## Searching for a wanted maximum zone-centre phonon frequency without LO shift across crystals that contain titanium

Which of these 9 crystals that contain titanium has a maximum zone-centre phonon frequency without LO shift of 654.12 cm⁻¹, to within 10.00 cm⁻¹? To find out, we calculate the maximum zone-centre phonon frequency without LO shift for one candidate at a time, using MACE-MPA-0 in MACE 0.3.16. To guide the search, we can use the mean atomic mass, which is known for all candidates. Here it is:

| candidate | structure | mean atomic mass (u) |
|---|---|---|
| KTiCuN2 | P-4m2 | 35.70 |
| TiAlN2 | Pmmn | 25.72 |
| La2TiFeSe6 | Fm-3m | 85.54 |
| Ti3NbSi2Ge2 | Pmmm | 54.74 |
| TiNbMo2N4 | Pmmm | 48.59 |
| Ti4AlAsC2 | P-6m2 | 39.67 |
| TiSiSn2O8 | C2/m | 36.78 |
| Y3TiO6 | P-62m | 41.06 |
| TiAl3Co3Mo | R-3m | 50.20 |

Among crystals that contain titanium, a higher mean atomic mass mostly goes together with a lower maximum zone-centre phonon frequency without LO shift, as earlier results show. This gives us a useful hint for choosing the next candidate.

The first candidate is Ti3NbSi2Ge2. Its maximum zone-centre phonon frequency without LO shift comes out as 331.87 cm⁻¹. Too low. So the next pick has a lower mean atomic mass. TiAlN2, with 25.72 u, gives 658.21 cm⁻¹. This lies close enough to 654.12 cm⁻¹, so the search ends with this crystal after two runs.